The biaxial strain in the (0001) plane giving a density of states near the Fermi level of 0.560 states/eV per atom ± 0.008 states/eV per atom for LaPt3B (P6/mmm) is sought. Runs are made with PBE in SIESTA. The available settings are limited to -1.6, -0.8, 0, +0.8 and +1.6 %.

Starting at 0 %, a value of 0.486 states/eV per atom is found. Below target. To learn the direction, −1.6 % is tried next: 0.411 states/eV per atom.

The last two runs, joined by a straight line, put the target near +1.58 %. At +1.6 %, the nearest available setting, 0.563 states/eV per atom is obtained. This falls within the tolerance, so no further settings were tried.